**Matching a wanted Debye temperature within crystals of four elements**

This section looks for a Debye temperature of 452 K, within 10 K, among 12 crystals of four elements. We compute the Debye temperature of each candidate separately, with PET-MAD-S 1.6+D3(BJ) in UPET 0.3.1. For each candidate, the volume per atom is known from earlier work. The table collects these results.

```
candidate	structure	volume per atom (Å³)
AlIn3Sb2P2	C2	28.20
SrCa2AsN	P4/mmm	22.59
Cd2HgTe2Se	Imm2	32.62
HfSi4GeN8	F-43m	9.22
Zn2GeSe2S2	Fmm2	22.36
Ta2Nb4AsP5	Imm2	15.88
SrLi2HfGe2	P-62m	19.80
Al2Ga3Sb3As2	Imm2	26.09
InBPN	P3m1	13.70
Mg2Cd3HgTe6	C2	34.05
Al2Ga3InSb6	Cm	29.59
Zn2GaCuS4	I-42m	18.80
```

Among crystals of four elements, earlier results link a larger volume per atom to a lower Debye temperature in most cases. This guides the search.

The first candidate is HfSi4GeN8. Its Debye temperature comes out at 766 K. Since the result is too high, SrCa2AsN comes next. Its volume per atom of 22.59 Å³ is larger. The calculation gives 420 K. The last two results define a straight line. It meets the target at a volume per atom of about 21.35 Å³. Zn2GeSe2S2, at 22.36 Å³, is nearest among those left. It yields 283 K. Zn2GeSe2S2 does not follow the rule of thumb. Its result is further from the target. Other factors besides the volume per atom must matter. We go on. Since the result is too low, InBPN comes next. Its volume per atom of 13.70 Å³ is smaller. The calculation gives 459 K. The crystal matches the target within the tolerance. The search ends.